**Adjusting the biaxial strain in its plane to bring InTe (single layer) to a target band gap**

The task is to find the biaxial strain in its plane for which the band gap of InTe (single layer) equals 1.25 eV, allowing 0.02 eV. Runs are done with PBE in VASP. Calculations are limited to the settings 0, +0.5, +1 and +2 %.

First run at 0 %: 1.32 eV. An end setting was used first and its value is too high. Only one side is left to search, and +0.5 % comes next, with 1.24 eV.

Inside the tolerance, so search finished. Total: two runs. Interpolated between runs: 1.25 eV exactly at roughly +0.438 %.